This section searches 16 crystals of space group P4/nmm for a density of 4.031 g/cm³, within 0.200 g/cm³. Each candidate is calculated in turn with MACE-MPA-0 in MACE. For every candidate, the mean atomic mass is already known. It is given in the table below.

```
candidate   mean atomic mass (u)
ZrCd                      101.82
NbCrN                      52.97
NbPtSiP                    86.76
CuBiTeO                   104.03
CoCu                       61.24
ZrSnTe                    112.51
NbAu                      144.94
NaAlSi                     26.02
LaAgBiSb                  144.38
SrTiSnPbO6                 55.74
HfCoNiSi2                  70.46
Al4CoNi                    37.59
NaAgSe                     69.94
EuAgPdAs2                 103.22
LaNi2As2                   81.23
BaMgPCl                    57.01
```

For crystals of space group P4/nmm, earlier results link mean atomic mass and density. A higher value of one mostly comes with a higher value of the other. The choice of candidates follows this.

Candidate 1 is NaAlSi, with a density of 2.117 g/cm³. This is below the target. The next crystal is NbCrN, whose mean atomic mass of 52.97 u is higher. It gives 7.765 g/cm³. By a straight line through the last two points, the target lies near a mean atomic mass of 35.15 u. Of the candidates left, Al4CoNi is closest, with 37.59 u. It yields 4.148 g/cm³. The target of 4.031 g/cm³ is reached within the tolerance. This crystal is the answer, found after three runs.